Using HSE03 in VASP, we calculate the ionisation energy of 14 sheets that contain selenium one by one until one reaches 5.99 eV within 0.04 eV. Before these calculations, all structures had been relaxed with PBEsol.

For each candidate, the band gap from earlier calculations is listed below.

| candidate | band gap (eV) |
|---|---|
| GeSnSe3S | 0.744 |
| SbAsTeSe2 | 0.780 |
| Hf2Se3S | 1.039 |
| SbAsTe2Se | 0.909 |
| ZrHf2SeS5 | 1.586 |
| Sn3Se3S2O | 1.785 |
| Zr2Hf4Se7S5 | 1.199 |
| Zr2Hf4Se11S | 0.963 |
| GeSnSe4 | 0.720 |
| ZrSe2 | 0.894 |
| SnSe2 | 1.254 |
| Sc2Te2Se | 1.123 |
| ZrHf3Se7S | 0.953 |
| Zr2TeSeS2 | 0.642 |

The choice is guided by earlier results for sheets that contain selenium: there, a larger band gap mostly means a higher ionisation energy.

Starting with ZrSe2, we obtain an ionisation energy of 5.92 eV.

The value falls short, so we choose a larger band gap. ZrHf3Se7S, with 0.953 eV, gives 5.92 eV.

Below target. The next candidate, Hf2Se3S, has a larger band gap of 1.039 eV and gives 6.00 eV.

That matches the target of 5.99 eV, so this crystal is the one sought. The search ends after three runs.